### Finding the biaxial strain in the (110) plane that gives FeNi (P4/mmm) a chosen Fermi velocity

For FeNi (P4/mmm), we look for the biaxial strain in the (110) plane at which the Fermi velocity equals 4.611 ×10⁵ m/s within 0.002 ×10⁵ m/s. Each run uses PBE in FLEUR. Before these calculations, we relax the crystal structures with PBEsol. The calculations cover only the settings 0, +1, +2 and +3 %.

We begin at 0 % and obtain 4.616 ×10⁵ m/s.

An extreme setting starts the search, and its result exceeds the target. This leaves candidates on one side only. Among them, +2 % comes next and gives 4.579 ×10⁵ m/s.

The runs at 0 % and +2 % lie on either side of the target, so +1 %, between them, comes next. It returns 4.610 ×10⁵ m/s.

Here the result reaches the target of 4.611 ×10⁵ m/s within the tolerance, and the search ends.

To reach exactly 4.611 ×10⁵ m/s, interpolation between the runs suggests about +0.83 %.